Search for the pressure that gives TiTaNb2Cu4 (P4mm) a target volume per atom

At which pressure does TiTaNb2Cu4 (P4mm) have a volume per atom of 14.67 Å³? A deviation of up to 0.06 Å³ is accepted. The search uses SevenNet-l3i5 calculations run in SevenNet. The set of accessible settings is limited to 0, 4, 8 and 16 GPa.

The search starts at 0 GPa. The result is 15.04 Å³. Status: the value is too high. Known relation: pressure lowers the volume per atom. Next setting: 8 GPa. Result: 14.32 Å³. A straight line through the last two runs reaches the target at about 4.1 GPa. The nearest available setting is 4 GPa. It gives 14.66 Å³. The condition is fulfilled. No further runs are needed.